Among 11 crystals of space group I-42d, one with a bulk modulus within 5.0 GPa of 147.3 GPa is sought. Calculations with MACE-MPA-0 in MACE are run for one candidate at a time. Earlier calculations give the mean nearest-neighbour distance for every candidate, as listed here.

| candidate | mean nearest-neighbour distance (Å) |
|---|---|
| CuSnP2 | 2.358 |
| AgGaS2 | 2.382 |
| Al2CS | 2.058 |
| SiSe2 | 2.311 |
| ZrHf3O8 | 2.075 |
| CdGeN2 | 1.987 |
| Mg2GeO4 | 1.841 |
| B2CS | 1.754 |
| CdGeP2 | 2.420 |
| ZnCdTe2 | 2.738 |
| MgSnAs2 | 2.641 |

Earlier results for crystals of space group I-42d show that those with a larger mean nearest-neighbour distance mostly have a lower bulk modulus. This guides the choice of candidates.

1. A first calculation for CuSnP2 yields a bulk modulus of 62.2 GPa.
2. Too low. The search turns to CdGeN2, whose mean nearest-neighbour distance of 1.987 Å is smaller, and finds 145.0 GPa.

The search ends here, since this crystal meets the target of 147.3 GPa.